Which of 11 films with (010) faces has an electron affinity of 2.4 eV, within 0.1 eV? We calculate the electron affinity for one candidate at a time, using rSCAN in VASP. The crystal structures were relaxed beforehand with PBE, a different method from the one used for these values.

Before we begin, it helps to see what is known. Earlier calculations give the following band gaps for the candidates.

```
candidate      crystal structure                     film  band gap (eV)
TiSiO4(010)                 Cmmm                   12.7 Å          1.423
Si3Ge(010)                  Imm2         19.3 Å, H-capped          0.647
Y2O3(010)                   Pbcn                   11.6 Å          3.308
Sb2Te2Se(010)                 Pm                   10.5 Å          0.354
ZrHfO4(010)                    –   10 Å, O at the surface          3.772
Si2GeN4(010)              P2_1/m                    7.5 Å          1.201
AlGa2P2N(010)                 Cm                    7.3 Å          2.043
HfO2(010)                 Pca2_1                    5.1 Å          3.904
GeSnTeS(010)                  Cm                    8.4 Å          0.995
Pb5SeS4(010)                C2/m                    6.4 Å          0.302
ZrHfSeO3(010)                  –  10 Å, Se at the surface          2.201
```

For films with (010) faces, earlier results suggest a pattern. Where the band gap is larger, the electron affinity is mostly smaller. We let this guide the search.

First in line is Sb2Te2Se(010). The calculated electron affinity is 4.7 eV.

The value is above the target. We therefore choose Y2O3(010), which has a larger band gap of 3.308 eV, and obtain 2.4 eV.

We are now within the tolerance, so this is the crystal the search was meant to find.